# Identification among crystals of two elements of a crystal with a given density

The question addressed here is which of 8 crystals of two elements reaches a density of 5.52 g/cm³, with a tolerance of 0.10 g/cm³. It is answered by calculating the density with OLYP+D3(BJ) in GPAW, candidate by candidate. The mean atomic mass of each candidate is already known and is listed below.

| candidate | structure | mean atomic mass (u) |
|---|---|---|
| GaAs | wurtzite | 72.32 |
| MgB2 | P6/mmm | 15.31 |
| TiO2 | P4_2/mnm | 26.62 |
| SnS2 | CdI2 type | 60.94 |
| CuO | P4/nmm | 39.77 |
| InAs | wurtzite | 94.87 |
| CdSe | wurtzite | 95.69 |
| SiC | P6_3mc | 20.05 |

Among crystals of two elements, earlier results indicate that a higher mean atomic mass mostly goes with a higher density. The choice of candidates follows this trend.

Calculated first, InAs gives a density of 5.83 g/cm³. Too high, so GaAs is tried next, with a lower mean atomic mass of 72.32 u. Its result is 5.49 g/cm³. The result is within the tolerance, and the search ends with this crystal.